Which of the crystals of space group Pmmm comes closest to a target volume per atom?

The task is to find, among 12 crystals of space group Pmmm, one whose volume per atom is 10.3 Å³ to within 0.4 Å³. Each candidate is calculated in turn with PBEsol in the unnamed plane-wave code.

For each candidate, the mean atomic mass is known in advance. It is listed here.

| candidate | mean atomic mass (u) |
|---|---|
| CoCuAuSn | 109.54 |
| Sc3AlN4 | 27.23 |
| Zr3HfS8 | 59.05 |
| AlCoNiIr | 84.21 |
| VWB4 | 46.34 |
| Sc3GaN4 | 32.58 |
| NiCuO2 | 38.56 |
| CuPd2Sn | 98.77 |
| Sc3InN4 | 38.21 |
| Nb3AgPtW3 | 141.65 |
| Zr3HfSe8 | 90.33 |
| In3Ru2Pb | 125.63 |

We can be guided by a trend seen before in crystals of space group Pmmm: those with a higher mean atomic mass mostly have a larger volume per atom. We start with Zr3HfSe8. The calculation gives 22.5 Å³. This is too high, so we turn to a crystal with a lower mean atomic mass: Sc3AlN4, with 27.23 u. It gives 10.5 Å³. This crystal meets the requirement, and we stop here after two runs.